Calculations with PBE in the unnamed plane-wave code were run to find the share of Si replaced by Ge that brings the lattice parameter c of ZrSi2 (Cmcm) to 3.6794 Å, within 0.0010 Å. At present, runs can be set up at 0, 5, 12.5 and 25 % only.

At 25 %, the first run gives 3.7106 Å. A value that is too high, from a first run at an extreme setting, leaves settings on one side only. Next in line was 12.5 %, which gave 3.6949 Å.

A straight line through the last two runs reaches the target at about 0.2 %. The nearest available setting is 0 %, which gives 3.6796 Å. That is close enough to 3.6794 Å, so the search stops after three runs.